**Films with (11-20) faces that contain ruthenium: screening for a target surface energy**

Among 11 films with (11-20) faces that contain ruthenium, we look for a surface energy of 3.4 J/m² within 0.1 J/m², running PBE calculations in VASP 6.6.1 for one candidate at a time.

The following table collects the mean nearest-neighbour distance of the candidates from earlier calculations.

```
candidate          crystal structure   film  mean nearest-neighbour distance (Å)
Ni2Ru2SiGe(11-20)               P3m1  4.1 Å                                 2.42
RuMo(11-20)                  WC type  4.2 Å                                 2.54
IrRuSi4(11-20)                  R-3m  4.0 Å                                 2.38
MgRuN2(11-20)                    R3m  6.5 Å                                 1.90
PdRuSi4(11-20)                  R-3m  8.1 Å                                 2.43
Ru(11-20)                        hcp  9.5 Å                                 2.62
IrRu(11-20)                     R-3m  8.1 Å                                 2.59
LuRuS2(11-20)                   R-3m  3.9 Å                                 2.42
AgRu(11-20)                  WC type  5.4 Å                                 2.54
NiRu(11-20)                     R-3m  3.9 Å                                 2.43
Ru2N(11-20)                     R-3m  6.9 Å                                 1.88
```

Among films with (11-20) faces that contain ruthenium, a larger mean nearest-neighbour distance mostly goes with a higher surface energy, according to earlier results. The search uses this to pick candidates.

1. First we calculate Ru2N(11-20) and obtain 1.1 J/m².
2. The last value lies below the target, so the next candidate needs a larger mean nearest-neighbour distance. We choose RuMo(11-20) (2.54 Å), which gives 2.6 J/m².
3. We are below the target and move to a larger mean nearest-neighbour distance: Ru(11-20), at 2.62 Å, yields 3.4 J/m².

The result identifies this crystal as the one sought, which completes the search.